**Dependence of the minimum direct gap of MoS2 (P6_3/mmc) on strain along [1-100] under uniaxial stress**

Calculations with HSE06@PBE in GPAW 26.7.0 are used to find the strain along [1-100] under uniaxial stress at which MoS2 (P6_3/mmc) has a minimum direct gap of 2.343 eV, within 0.006 eV. The crystal structures had been relaxed beforehand with PBE+D3(BJ). Runs are possible only at the following settings: 0, +0.75, +1.5 and +2.25 %.

The search is started at +0.75 %, where 2.305 eV is obtained. This is too low, and one run does not show which way to go, so a second run is made at +1.5 %. It gives 2.266 eV. A straight-line estimate through the last two points gives about +0.02 %. The nearest available setting is 0 %, and it yields 2.344 eV. This is within the tolerance, and the search ends after three runs.